### Identifying which of the crystals of two elements meets a set minimum direct gap

Among 10 crystals of two elements, a crystal with a minimum direct gap of 1.9 eV, within 0.1 eV, was sought. Candidates were calculated one after another using r2SCAN+D3(BJ)+SOC in the unnamed code.

For each candidate, mean nearest-neighbour distance was available from earlier calculations and is shown here.

```
candidate	structure	mean nearest-neighbour distance (Å)
SiSn	P6_3mc	2.5900
InP	R-3m	2.3841
SiO2	P4_2/mnm	1.7574
WS2	R3m	2.4039
SnO2	P4_2/mnm	2.0527
BP	R-3m	1.8601
Sn3N4	I-43d	2.0490
ZnTe	zinc blende	2.6316
ZnSe	zinc blende	2.4398
GeO2	P4_2/mnm	1.8745
```

For crystals of two elements, earlier results indicated that minimum direct gap mostly fell as mean nearest-neighbour distance rose, with a larger mean nearest-neighbour distance giving a smaller minimum direct gap. Candidates were chosen accordingly. Starting with WS2, the result was 1.7 eV. To bring the value up toward the target, InP was taken next for its smaller mean nearest-neighbour distance of 2.3841 Å. The result was 0.9 eV. The result for InP moved away from the target, against the rule of thumb, so mean nearest-neighbour distance was not all that counted. The search continued. Since the last result fell short of the target, SnO2 was tried next, as its mean nearest-neighbour distance of 2.0527 Å was smaller. It gave 1.9 eV. This crystal met the tolerance, and the search ended with it. In total, three runs were made.